Searching crystals that contain germanium for a target minimum direct gap

The minimum direct gap of 11 crystals that contain germanium is calculated one by one with PBE in FLEUR MaX-R8.1 until one comes within 0.060 eV of 0.316 eV. The crystal structures had been relaxed with rev-vdW-DF2 before these calculations. For every candidate, the mean atomic mass is known in advance. The values are as follows.

<table>
<tr><th>candidate</th><th>structure</th><th>mean atomic mass (u)</th></tr>
<tr><td>Ge3SnSe4</td><td>Pm</td><td>82</td></tr>
<tr><td>GeSnSe2</td><td>Pmn2_1</td><td>87</td></tr>
<tr><td>GePbSeS</td><td>Pmn2_1</td><td>98</td></tr>
<tr><td>GeSnO2</td><td>P4/nmm</td><td>56</td></tr>
<tr><td>Ge2SbAsS5</td><td>P3m1</td><td>56</td></tr>
<tr><td>Ge2SbAsSe5</td><td>P3m1</td><td>82</td></tr>
<tr><td>Ge2SbAsTe5</td><td>P3m1</td><td>109</td></tr>
<tr><td>Ge2As2Te5</td><td>P-3m1</td><td>104</td></tr>
<tr><td>GeBi3SbTe7</td><td>P3m1</td><td>143</td></tr>
<tr><td>Ge2Sn2Te3Se</td><td>Pm</td><td>106</td></tr>
<tr><td>GeSn3O4</td><td>Cm</td><td>62</td></tr>
</table>

Since earlier results for crystals that contain germanium show that those with a higher mean atomic mass mostly have a smaller minimum direct gap, the mean atomic mass of each candidate offered a guide to where its minimum direct gap would lie.

Starting with GeSnO2, the calculation gives 1.991 eV. The result lies above the target. The next candidate therefore has a higher mean atomic mass: GeBi3SbTe7, at 143 u, which gives 0.336 eV. The target is reached with GeBi3SbTe7, at 0.336 eV. In total, two runs were made.